The aim is to determine the biaxial strain in the (001) plane at which the minimum direct gap of MgZnO2 (Cm) reaches 1.906 eV to within 0.005 eV. The question is addressed through calculations with PBEsol in VASP. Runs were possible at -1.5, -0.75, 0, +0.75 and +1.5 % only, and the discussion below is confined to these settings.

The search begins at 0 %, where the result is 1.867 eV. Because the value is too low and one run does not show which way to move, a second setting, +0.75 %, is tried. The result there is 1.835 eV. A linear estimate based on the last two runs places the target near −0.91 %. The closest setting that can be used is −0.75 %, and there the result is 1.889 eV. Drawing a straight line through the two most recent results, the target would be met at approximately −1.22 %. The calculation is therefore made at −1.5 %, the nearest available setting, and gives 1.905 eV. With this result, the target of 1.906 eV is met within the tolerance, and the search concludes after four runs.